The goal is a volume per atom of 8.93 Å³ for MgB2 (P6/mmm), with a tolerance of 0.03 Å³, and the setting we vary is the pressure. Each run is a PET-OMAD-S calculation in UPET 0.3.1. The set of possible runs is limited to 0, 3, 6 and 9 GPa.

At 0 GPa, the first calculation comes out at 9.48 Å³. The current value is too high. It is known that pressure lowers the volume per atom. Following that, the next setting is 6 GPa, with a result of 9.11 Å³.

If we draw a straight line through the last two runs, it reaches the target at about 8.9 GPa. The nearest setting we can use is 9 GPa, and that gives 8.95 Å³. Since this is within the tolerance of the target value, there is no need for another run.

Putting it all together, this table shows each run in the sequence we did them.

```
pressure (GPa)  volume per atom (Å³)
0                               9.48
6                               9.11
9                               8.95
```